Determination of the share of N replaced by C at which Zr3HfN4 (I4/mmm) attains a specified lattice parameter b

At what share of N replaced by C does the lattice parameter b of Zr3HfN4 (I4/mmm) reach 6.4852 Å, within 0.0080 Å? Calculations with PBE in Quantum ESPRESSO are used to answer this. Runs can be performed only at 0, 37.5, 50, 75 and 100 %.

Starting at 50 %, one obtains 6.5487 Å. With the value too high and only one run available, the direction is unknown, and a second run at 75 % returns 6.5998 Å. The last step went the wrong way, so the next run is at 0 %, on the other side. It gives 6.4853 Å. The result meets the target within the tolerance, and the search stops here, after three runs.